Candidates from a set of 13 crystals of space group Cm that contain phosphorus are calculated one at a time with HSE06@PBE in GPAW, until one shows a minimum direct gap of 1.058 eV within 0.100 eV. The structures come from a prior relaxation with PBE+D3(BJ).

The table below lists the mean atomic mass of each candidate, which is known beforehand.

| candidate | mean atomic mass (u) |
|---|---|
| SbPN2Cl4 | 40.32 |
| SiGe5AsP5 | 51.75 |
| SiGe2P3 | 44.38 |
| Si3Ge3As2P4 | 47.99 |
| GaB5P2N4 | 20.15 |
| SiGe5P6 | 48.09 |
| Si2AsP | 40.52 |
| SiGeP2 | 40.67 |
| AlB3P2N2 | 18.67 |
| AlB2PN2 | 17.93 |
| AsPN2Cl4 | 34.46 |
| As4P3Br3 | 63.23 |
| BiPN2Cl4 | 51.22 |

The choice follows a trend from earlier results for crystals of space group Cm that contain phosphorus: those with a higher mean atomic mass mostly show a smaller minimum direct gap.

1. A first calculation for SiGe5AsP5 gives 0.809 eV.
2. This is too low, so we turn to a crystal with a lower mean atomic mass: Si3Ge3As2P4, with 47.99 u, gives 0.997 eV.

This crystal meets the requirement, and no further candidates need checking.